The task is to find, among 10 crystals that contain sulfur, one with a band gap of 2.59 eV, to within 0.07 eV. Each candidate is calculated separately with evGW@r2SCAN in VASP. Before these calculations, the structures had been relaxed with another method, r2SCAN.

The mean atomic mass of each candidate is already known and is listed in the table below.

| candidate | structure | mean atomic mass (u) |
|---|---|---|
| MgS | P6_3mc | 28.18 |
| Mg2GeSnS6 | R3 | 43.23 |
| TiSnS4 | P-4m2 | 49.14 |
| CdCu2SiS4 | I-42m | 49.48 |
| AlCuS2 | P6_3/mmc | 38.66 |
| HgPb3S4 | P-43m | 118.80 |
| Pb2SeS | R-3m | 131.36 |
| HfSnS4 | P-4m2 | 70.91 |
| PtSnS4 | P-4m2 | 73.67 |
| SnS | Cmcm | 75.38 |

For crystals that contain sulfur, previous results suggest a simple guide: where the mean atomic mass is higher, the band gap is mostly smaller. The candidates are picked with this in mind.

The first calculation, for TiSnS4, gives a band gap of 1.85 eV.

That is too low, so the next candidate has a lower mean atomic mass: MgS, with 28.18 u. It gives 5.84 eV.

Joining the last two results by a straight line, the target falls at a mean atomic mass of roughly 45.25 u. Among those left, Mg2GeSnS6 with 43.23 u is nearest, and its result is 2.57 eV.

This crystal is the one that was looked for, so the search ends here.